The aim is to find the strain along [0001] under uniaxial stress at which Zn2Cd2SeS3 (P3m1) has a volume per atom of 24.175 Å³, within 0.008 Å³. The volume per atom is calculated with MACE-MPA-0 in MACE 0.3.16. Calculations are available only at 0, +0.5, +1 and +1.5 %.

The first run, at 0 %, gives 24.118 Å³. The value so far is too low. Since stretching a crystal usually gives it more volume, the next setting is +0.5 %, which gives 24.172 Å³. The result lies within the tolerance, so the search stops here.